This search looks among 12 crystals that contain silicon for one with a density of 4.18 g/cm³, within 0.20 g/cm³. Candidates are calculated one by one with SCAN+rVV10 in VASP 6.6.1. All candidates have a known mean atomic mass. The table gives these values.

```
candidate         mean atomic mass (u)
Si3Ge3SnC (P3m1)                    54
TiNiSi (P-62m)                      45
Zn2SiSnP4 (I-4)                     50
TiSi2 (Fddd)                        35
ScSiTe3 (P-31m)                     91
AlSiCN (P3m1)                       20
HfSiO4 (F-43m)                      45
WMoSi4 (P4/mmm)                     65
HfSi2 (P6_422)                      78
TaSi2 (Fddd)                        79
TiTaSi4 (F222)                      57
VSi2 (P6_422)                       36
```

We choose candidates using a trend in earlier results for crystals that contain silicon. In these, the density is mostly higher when the mean atomic mass is higher. For HfSiO4, the first candidate, the calculated density is 3.32 g/cm³. Too low. A crystal with a higher mean atomic mass is next. Si3Ge3SnC has 54 u and gives 4.57 g/cm³. A linear estimate from the last two results gives a mean atomic mass of about 51 u. The closest remaining candidate is Zn2SiSnP4, at 50 u. It gives 4.08 g/cm³. The value fits the target within the tolerance. The search ends after three runs.